# Worked example: tuning the band gap of Ba2SnO4 (I4/mmm) through the strain along [110] under uniaxial stress

For Ba2SnO4 (I4/mmm), we look for the strain along [110] under uniaxial stress at which the band gap comes to 2.719 eV, allowing a deviation of 0.005 eV. Each run uses PBEsol in GPAW 26.7.0. Calculations are available only at the following settings: -1, 0, +1 and +2 %.

We begin at -1 % and obtain 2.821 eV. Here the first result is too high, and it came from an extreme setting. That leaves settings on one side only. Taking 0 % next, we obtain 2.790 eV. A straight line through the last two runs reaches the target at about +2.3 %. The nearest available setting is +2 %, which gives 2.719 eV. With this result inside the tolerance, the search ends after three runs.